**Finding the biaxial strain in the (001) plane at which NbGa3 (I4/mmm) reaches a target density**

We look for the biaxial strain in the (001) plane that brings the density of NbGa3 (I4/mmm) to 7.89 g/cm³ (tolerance 0.02 g/cm³), using PET-OMat-S in UPET. Runs are possible only at -1.5, -0.75, 0, +0.75 and +1.5 %.

We start at 0 % and get 7.78 g/cm³. The current result is too low. It is known that stretching a crystal usually lowers its density. This points to -0.75 %, which gives 7.88 g/cm³. This meets the target of 7.89 g/cm³ within the tolerance, and the search stops.